At what biaxial strain in the (001) plane does Si9Ge (I-4) reach a minimum direct gap of 1.10 eV, within 0.02 eV? Calculations with PBEsol in ABINIT can answer that, as follows. Runs can be set up at -2.4, -1.6, -0.8 and 0 %, but not at any setting other than these.

At -1.6 % the result is 0.91 eV. This is too low. One run does not show which direction to move in, so the second run is at -0.8 %, giving 1.02 eV. A linear estimate based on the last two runs suggests -0.22 %. The closest setting is 0 %, and the calculation there gives 1.14 eV. The search ends without a match. Settings -0.8 % and 0 % are neighbours, and their results bracket 1.10 eV, yet both fall outside the tolerance. Of the two, 0 % comes closest at 1.14 eV. Interpolating linearly between them puts the target at roughly -0.27 %.